# Search over biaxial strain in the (0001) plane for the target density of Cd2HgSeS2 (P3m1)

For Cd2HgSeS2 (P3m1), we vary the biaxial strain in the (0001) plane and calculate the density with PET-OMat-S in UPET 0.3.1 until it meets 5.75 g/cm³, within 0.01 g/cm³. Our setup supports runs at -2.4, -1.6, -0.8 and 0 % only.

The search begins at 0 %, with a result of 5.69 g/cm³. Because stretching a crystal usually lowers its density, a result that is too low points to -1.6 % as the next setting. That run gives 5.80 g/cm³. A straight line through the last two runs reaches the target at about -0.87 %. The nearest available setting is -0.8 %, which gives 5.75 g/cm³. The result matches the target of 5.75 g/cm³ within the tolerance, and the search stops after three runs.